Using rev-vdW-DF2 in VASP, I search for the strain along [11-20] under uniaxial stress at which the band gap of GaInSe2 (P3m1) equals 0.14 eV, within 0.01 eV. The settings at which I am able to carry out runs are -3, -1.5, 0 and +1.5 %.

I begin at 0 %, which gives 0.25 eV.

The value so far is too high, but I do not yet know which way to go. A second run at -3 % gives 0.43 eV.

If I draw a straight line through the last two results, it meets the target near +1.8 %. I run the closest available setting, +1.5 %, and obtain 0.15 eV.

That meets the tolerance, and the search is complete.